### Determination of the share of Si replaced by Ga at which Si7Sn (Cm) attains a target lattice parameter c

The share of Si replaced by Ga at which the lattice parameter c of Si7Sn (Cm) reaches 6.9885 Å, within 0.0080 Å, was sought by calculations at the PBEsol level with GPAW 26.7.0. Runs are available at 0, 3.57, 7.14 and 14.29 % only.

Initially, 0 % was used, and 6.8290 Å was obtained. A value below the target was obtained in the first run, which used a setting at one end of the range. The search is therefore continued on the one remaining side, with 7.14 %. The result is 6.8744 Å.

The target was approached but not reached. The setting was therefore advanced to 14.29 %, which gave 6.9890 Å. The tolerance is met, and the search is concluded with three runs in total. By interpolation between the runs, exactly 6.9885 Å would be reached at about 14.26 %.